### Search for a given elastic constant C11 among crystals of four elements

The search looked for an elastic constant C11 of 46.83 GPa, within 8.00 GPa, among 10 crystals of four elements. Each candidate was calculated in turn in UPET at the PET-MAD-S 1.6 level. Values of mean nearest-neighbour distance from earlier calculations were available for all candidates and are given below.

```
candidate   structure  mean nearest-neighbour distance (Å)
AlB2AsP2         P3m1                               2.0360
SrAl2GaSi       P-3m1                               2.6887
Al3In3Sb5P       P3m1                               2.6691
Ba2TiMoO6      P4/mmm                               2.1601
LiMgAlF6         P312                               1.8513
Cd4TeSeS2       P-4m2                               2.6104
Ba2ZrPbO6      P4/mmm                               2.2822
Rb2CaZnF6      P4/mmm                               2.2523
Cs2SnPbCl6     P4/mmm                               3.0283
LiIn2BiSe2      I-4m2                               2.6492
```

The search was guided by a trend seen earlier for crystals of four elements: where the mean nearest-neighbour distance was larger, the elastic constant C11 was mostly lower.

LiIn2BiSe2 was calculated first. Its elastic constant C11 was 62.81 GPa. Since the value exceeded the target, the next candidate was SrAl2GaSi, with a larger mean nearest-neighbour distance of 2.6887 Å. Its result was 98.84 GPa. SrAl2GaSi went against the expected trend, moving away from the target, which showed that more than the mean nearest-neighbour distance mattered. A candidate with a larger mean nearest-neighbour distance was needed because the result was too high. Cs2SnPbCl6, with 3.0283 Å, gave 51.41 GPa. The search ended here, since this was the crystal that had been sought.